Picking a crystal with a set maximum zone-centre phonon frequency without LO shift from crystals that contain niobium

Among 14 crystals that contain niobium, we look for one with a maximum zone-centre phonon frequency without LO shift of 677.65 cm⁻¹, within 10.00 cm⁻¹, calculating each candidate separately with PET-OMat-S in UPET 0.3.1.

The table lists the mean nearest-neighbour distance of each candidate, taken from earlier calculations.

| candidate | structure | mean nearest-neighbour distance (Å) |
|---|---|---|
| TiNbAl10 | P312 | 2.804 |
| ZrNb4N5 | C2/m | 2.204 |
| Hf2NbSnO8 | Amm2 | 2.052 |
| NbAl2Ir | I-4m2 | 2.749 |
| TaNb2C3 | Amm2 | 2.274 |
| NbNiPt | Imm2 | 2.709 |
| NbSiC2 | P-4m2 | 1.968 |
| Sc2TaNbN4 | P-6m2 | 2.217 |
| TiTa2Nb2N5 | P-6m2 | 2.220 |
| ZrNb4AlN6 | P3m1 | 2.183 |
| TiNbN2 | C2 | 2.139 |
| Nb4V2C3N3 | C2/m | 2.141 |
| NbMoN2 | P4/mmm | 2.196 |
| Li3NbTe2S2 | Cmm2 | 2.451 |

Within crystals that contain niobium, those with a larger mean nearest-neighbour distance have mostly shown a lower maximum zone-centre phonon frequency without LO shift in earlier results, and this guides the search.

We start with NbNiPt, which gives 201.85 cm⁻¹.

Since the value is too low, we turn to Hf2NbSnO8, with a smaller mean nearest-neighbour distance of 2.052 Å. The result is 672.71 cm⁻¹.

That matches the target of 677.65 cm⁻¹, so this is the crystal that was sought.